Selecting among crystals of space group P6_3mc that contain oxygen by maximum zone-centre phonon frequency without LO shift

The search looks among 12 crystals of space group P6_3mc that contain oxygen for one with a maximum zone-centre phonon frequency without LO shift of 630.6 cm⁻¹, within 20.0 cm⁻¹. Candidates are calculated one by one with MACE-MPA-0 in MACE 0.3.16.

Below is the mean nearest-neighbour distance of each candidate, taken from earlier calculations.

\begin{tabular}{lr}
\hline
candidate & mean nearest-neighbour distance (Å) \\
\hline
Li6MgO4 & 1.925 \\
Ca2GeO4 & 1.867 \\
HfGeO4 & 1.778 \\
AlTlCO & 2.039 \\
MgAg6O4 & 2.185 \\
CoAgO2 & 2.113 \\
TiSiO4 & 1.658 \\
GaPb3PO7 & 1.825 \\
Sr3GaPO7 & 1.836 \\
SiGe6O8 & 1.837 \\
MgZn4O5 & 1.999 \\
AlInCO & 2.008 \\
\hline
\end{tabular}

Among crystals of space group P6_3mc that contain oxygen, a larger mean nearest-neighbour distance has mostly gone with a lower maximum zone-centre phonon frequency without LO shift in earlier results. The search uses this to pick the next candidate. A first calculation for HfGeO4 yields 915.5 cm⁻¹. The result exceeds the target. AlInCO, whose mean nearest-neighbour distance is larger at 2.008 Å, follows and gives 661.3 cm⁻¹. A linear estimate from the last two results gives a mean nearest-neighbour distance of about 2.036 Å. Of the remaining candidates, AlTlCO (2.039 Å) is closest. It yields 577.5 cm⁻¹. The results so far and the rule guiding the search place the wanted crystal at a mean nearest-neighbour distance between 2.008 Å and 2.039 Å. No untried candidate falls in this range. The closest result was that of AlInCO, at 661.3 cm⁻¹.